### Biaxial strain in the (001) plane as a control parameter for the band gap of ZrHf2TiO8 (C2/m)

The target is a band gap of 4.09 eV for ZrHf2TiO8 (C2/m), within 0.01 eV. The corresponding biaxial strain in the (001) plane is located by a sequence of HSE06 calculations in VASP 6.6.1. Runs can be performed at 0, +0.5, +1 and +1.5 % and at no other settings.

At 0 %, the first calculation yields 4.18 eV.

The search began at an extreme of the available settings. The value obtained there was too high, which leaves only settings on one side. Of these, +0.5 % is taken next and gives 4.15 eV.

From a linear estimate based on the last two runs, the target lies at about +1.50 %. The next run is therefore made at +1.5 %, the nearest available setting, and gives 4.10 eV.

Since this is within the tolerance, the search terminates here, having required three runs.